Which of the crystals of space group P4/mmm reaches a given maximum zone-centre phonon frequency without LO shift

To find a crystal with a maximum zone-centre phonon frequency without LO shift of 192.09 cm⁻¹, within 20.00 cm⁻¹, candidates from a set of 9 crystals of space group P4/mmm are calculated one by one. The calculations use LDA in SIESTA. Earlier calculations give the mean nearest-neighbour distance for every candidate, as shown in the following table.

```
candidate  mean nearest-neighbour distance (Å)
InAuSn2                                 3.1444
NiCu2Ag                                 2.5555
TaCo2Ir                                 2.5894
Ba2TiPbO6                               2.1618
LiZn                                    2.5511
Ta2RuW                                  2.7284
NaLiCl2                                 2.6375
ScBN2                                   2.0712
TiAl5CoW                                2.6103
```

Within crystals of space group P4/mmm, previous results show an opposite trend between the two properties: as the mean nearest-neighbour distance increases, the maximum zone-centre phonon frequency without LO shift mostly decreases. The next candidate is chosen with this in mind.

The search begins with Ba2TiPbO6, which gives 749.73 cm⁻¹.

The last result is too high, so a crystal with a larger mean nearest-neighbour distance is next: Ta2RuW, whose mean nearest-neighbour distance is 2.7284 Å. It gives 214.17 cm⁻¹.

To bring the result down, the search picks a crystal with a larger mean nearest-neighbour distance: InAuSn2 (3.1444 Å). It gives 136.96 cm⁻¹.

The closest result in this search was 214.17 cm⁻¹, for Ta2RuW. According to the results and the rule used to choose candidates, the wanted crystal would need a mean nearest-neighbour distance between 2.7284 Å and 3.1444 Å. Among the candidates not yet tried, none lies in that range, so the search closes without a match.